A search over crystals that contain zinc for a given effective hole mass

The task is to pick out, from 12 crystals that contain zinc, a crystal whose effective hole mass is 0.22 mₑ within 0.03 mₑ. Each candidate is calculated in turn with LDA, using SIESTA. Before these calculations, the structures had been relaxed with PBEsol.

From earlier calculations, the minimum direct gap of each candidate is already known. Here they are:

\begin{tabular}{lrr}
\hline
candidate & structure & minimum direct gap (eV) \\
\hline
Zn3CdTe4 & P6\_3mc & 1.1 \\
Zn4CdTe5 & R3m & 0.9 \\
MgZn2CdO4 & P3m1 & 0.4 \\
Zn3BeSeS3 & R3m & 2.0 \\
Mg6Zn2Te7Se & Imm2 & 0.4 \\
MgZn3Te4 & P6\_3mc & 1.5 \\
Zn6TeSe4S & P3m1 & 0.5 \\
Zn4CdS5 & R3m & 1.6 \\
Mg3Zn2Se2S3 & R3m & 2.1 \\
ZnAl2S4 & spinel & 2.3 \\
Na3ZnCl5 & I4/mcm & 3.6 \\
Sc2ZnO4 & R3m & 3.1 \\
\hline
\end{tabular}

In earlier results for crystals that contain zinc, the ones with a larger minimum direct gap were mostly also the ones with a larger effective hole mass, and that guided the order of the search. First came Zn4CdS5. Its effective hole mass came out at 0.52 mₑ. The value is too high, so the next choice was Zn3CdTe4, whose minimum direct gap is smaller at 1.1 eV. It came out at 0.20 mₑ. Since that is close enough to 0.22 mₑ, this crystal is the one the search was meant to find, and the search ends after two runs.